Adjusting biaxial strain in the (001) plane to reach a target mean nearest-neighbour distance in Ga2In4As3P3 (Cm)

This search finds the biaxial strain in the (001) plane that brings the mean nearest-neighbour distance of Ga2In4As3P3 (Cm) to 2.478 Å, with a tolerance of 0.001 Å. All runs were done with PBEsol in Quantum ESPRESSO. Keep in mind that the calculations are available at -1.5, -1, -0.5 and 0 % and at no other settings.

Run 1 is at 0 % and yields 2.493 Å. The current value is too high, and stretching a crystal usually moves its atoms apart. This points to -0.5 % as the next setting. The run gives 2.488 Å.

A straight line through the last two runs reaches the target at about -1.50 %. The nearest available setting is -1.5 %, which gives 2.478 Å. This falls inside the tolerance, so no further runs are needed. In total the search took three runs.